Here we search 12 films with (110) faces for an ionisation energy of 6.9 eV within 0.2 eV. We run PBEsol calculations in the unnamed plane-wave code, one candidate after the other. From earlier calculations we already know the band gap of every candidate. These values are collected in the following table.

| candidate | crystal structure | film | band gap (eV) |
|---|---|---|---|
| LiF(110) | rock salt | 15.6 Å | 6.23 |
| InP(110) | zinc blende | 10.4 Å | 1.00 |
| AgCl(110) | rock salt | 3.9 Å | 1.73 |
| Li4HN(110) | I4_1/a | 3.4 Å | 1.28 |
| AlAs(110) | zinc blende | 18.1 Å | 0.85 |
| Sr2ZnAsP(110) | Cmc2_1 | 16.3 Å | 0.73 |
| AlSb(110) | zinc blende | 10.9 Å | 0.44 |
| ScN(110) | zinc blende | 10.3 Å | 1.60 |
| TaGaO4(110) | I4_1/amd | 9.1 Å | 3.38 |
| MgO(110) | – | 12 Å, Mg at the surface | 2.15 |
| MgZnTe2(110) | I-42d | 6.7 Å | 1.84 |
| Cs2PtH3F3(110) | Fmm2 | 9.3 Å | 2.51 |

Earlier results for films with (110) faces suggest a trend: a larger band gap usually comes with a higher ionisation energy. The choice of candidates follows this trend. We begin with ScN(110), which gives 3.6 eV. We fell short, so next comes TaGaO4(110), whose band gap of 3.38 eV is larger. Its result is 7.6 eV. Drawing a straight line through the two latest results, we expect the target at a band gap of about 3.07 eV. We take Cs2PtH3F3(110), at 2.51 eV, and obtain 5.5 eV. After three runs, the search ends without a match. The results so far, together with the rule that guided the search, place the wanted crystal at a band gap between 2.51 eV and 3.38 eV, but none of the untried candidates falls in that range. The closest result was that of TaGaO4(110), at 7.6 eV.